# GaHgSbTe (R3m): setting the ionisation energy by thickness of a film with (11-20) faces

The task for GaHgSbTe (R3m) is to find the thickness of a film with (11-20) faces that brings its ionisation energy to 5.07 eV, within 0.01 eV, using r2SCAN calculations in the unnamed code. Available settings for the runs: 4.4, 6.6, 8.9 and 11.1 Å, and no others.

The search starts at 11.1 Å, which gives 4.96 eV.

Since the opening run already used the extreme setting and fell short, the search can only move one way from here. Running 8.9 Å next: 5.04 eV.

Right direction, too short a step. Moving on to 6.6 Å gives 5.08 eV.

This meets the tolerance. Search finished.